Goal: a lattice parameter a of 8.702 Å for C11F7 (C2/m), within 0.030 Å, by adjusting the pressure. Calculations: HSE06+D3, VASP. I have 0, 2, 4 and 8 GPa to choose from when setting up runs, and nothing in between.

The first run, at 0 GPa, gives 8.977 Å. The result so far is too high. Since pressure usually shortens the lattice parameters, I moved to 2 GPa, which gives 8.722 Å. This meets the target of 8.702 Å within the tolerance, and I stopped after two runs.